# Search for the number of layers at which SnSeS (P3m1) reaches a target minimum direct gap

At which number of layers does the minimum direct gap of SnSeS (P3m1) reach 1.01 eV, within 0.02 eV? Calculations with LDA in VASP answer this. The available settings are limited to 1, 2, 3 and 4 layers.

At 2 layers the result is 1.15 eV. Too high. With one run the direction is unknown, so a second run is made at 4 layers: 0.87 eV. The target is enclosed by the runs at 2 layers and 4 layers. The run at 3 layers yields 1.02 eV. With 1.02 eV, the run at 3 layers meets the target after three runs.